The search covers 12 crystals of three elements. The goal is an effective electron mass of 1.89 mₑ, within 0.03 mₑ. One by one, candidates get a PBE calculation in GPAW. The crystal structures were relaxed beforehand with a different method, PBEsol.

The band gap of every candidate is already known from earlier calculations. Here they are.

```
candidate                  band gap (eV)
MgSnO3 (cubic perovskite)           1.00
Ge2SeS3 (C2)                        2.04
Zr4HfO10 (I4/m)                     3.28
ScAlO3 (R32)                        4.47
Zn3HgSe4 (Pm)                       0.57
Al2Ga3As5 (Imm2)                    1.06
AlCuO2 (R-3m)                       1.97
Zn4Te3Se (P-43m)                    1.14
MgGeP2 (I-42d)                      1.43
Li4NF (I4_1/a)                      2.28
Hf2GeO6 (C2)                        4.12
MgZnSe2 (P3m1)                      1.67
```

Among crystals of three elements, a larger band gap mostly goes with a larger effective electron mass, according to earlier results. The search uses this to pick the next candidate.

1. For Zr4HfO10, the first candidate, the effective electron mass is 0.77 mₑ.
2. The result is below the target. We turn to a crystal with a larger band gap: ScAlO3, at 4.47 eV. Its result is 1.87 mₑ.

That matches the target of 1.89 mₑ. The search ends here, after two runs.